The question addressed is which of 9 crystals that contain zirconium has a minimum direct gap of 1.3 eV, within 0.1 eV. The minimum direct gap is calculated one candidate at a time with PBE in GPAW. For each candidate, the formation energy has been determined in earlier calculations. These values are collected in the table below.

| candidate | structure | formation energy (eV/atom) |
|---|---|---|
| ZrHfN2F2 | P-4m2 | -2.28 |
| ZrMnO3 | R3c | -2.54 |
| Zr2As2S | P-3m1 | -0.86 |
| Sr2ZrHfO6 | Amm2 | -3.28 |
| BaZr2PbO6 | P4/mmm | -2.86 |
| ZrO2 | Pca2_1 | -3.43 |
| Zr3HfO8 | Immm | -3.42 |
| Zr3HfO8 | Pmmm | -3.38 |
| ZrWN2O2 | Pc | -1.69 |

For crystals that contain zirconium, it is known from earlier results that a higher formation energy mostly goes with a smaller minimum direct gap. Candidates are chosen with this in mind. A first calculation was made for Zr3HfO8 (Immm), giving 3.6 eV. The last result lies above the target, which points to a crystal with a higher formation energy. ZrWN2O2, at -1.69 eV/atom, produces 1.3 eV. With 1.3 eV, ZrWN2O2 meets the target. In total, two runs were made.